Among 10 crystals of space group Aem2 that contain arsenic, which one has a lattice parameter b of 8.6337 Å, within 0.0200 Å? Calculations with PBEsol in VASP check one candidate at a time.

The mean atomic mass of each candidate is already known:

```
candidate	mean atomic mass (u)
MgZnSn2As4	78.35
GaInAs2	83.60
Ga4As2PN	59.21
CdGeAs2	83.72
CdPbAs2	117.36
AlIn3AsP3	67.41
MgIn2SnAs4	84.04
CdSiAs2	72.58
CdSnAs2	95.24
Al4SbAs2P	51.31
```

Earlier results for crystals of space group Aem2 that contain arsenic help here. In these, the lattice parameter b is mostly larger when the mean atomic mass is higher.

Start with GaInAs2. The result is 8.3047 Å.

Below the target. The next candidate, CdSnAs2, has a higher mean atomic mass of 95.24 u. It gives 8.6413 Å.

The result meets 8.6337 Å. This is the crystal we sought, found after two runs.